This search looked for the pressure at which Pt2Si (I4/mmm) had a Fermi velocity of 11.02 ×10⁵ m/s, within 0.01 ×10⁵ m/s. All runs used r2SCAN in VASP 6.6.1. The available settings were 0, 2.5, 5 and 7.5 GPa, and no runs were made at other values.

The search began with a run at 0 GPa and a result of 11.07 ×10⁵ m/s. The first result, obtained at the end of the available range, was too high. Only one direction was left to search, and 2.5 GPa was tried next. It gave 11.02 ×10⁵ m/s. With this result inside the tolerance, the search was complete after two runs.